# Which of the crystals that contain arsenic has the wanted density

I want to find, among 8 crystals that contain arsenic, one with a density of 3.9 g/cm³ within 0.3 g/cm³. Each candidate is calculated separately with PBEsol in GPAW. Below is the mean atomic mass of every candidate, known before the search.

\begin{tabular}{lrr}
\hline
candidate & structure & mean atomic mass (u) \\
\hline
Ga3Bi2As & P3m1 & 117 \\
Cd4Ge3SnAs8 & C2 & 87 \\
KSnAs & P6\_3/mmc & 78 \\
AlBiAsP & Pmm2 & 85 \\
RbSr2AsI2 & P-6m2 & 98 \\
Al5InAs6 & Cm & 58 \\
HfAs & rock salt & 127 \\
Ta3Nb3As4C2 & P-3m1 & 95 \\
\hline
\end{tabular}

Among crystals that contain arsenic, a higher mean atomic mass has mostly gone with a higher density in earlier results, and this guides my choice. The first candidate is AlBiAsP. Its density is 5.2 g/cm³. To bring the value down I need a lower mean atomic mass, so I calculate KSnAs (78 u) and find 4.0 g/cm³. The result is within the tolerance, so this is the crystal I wanted.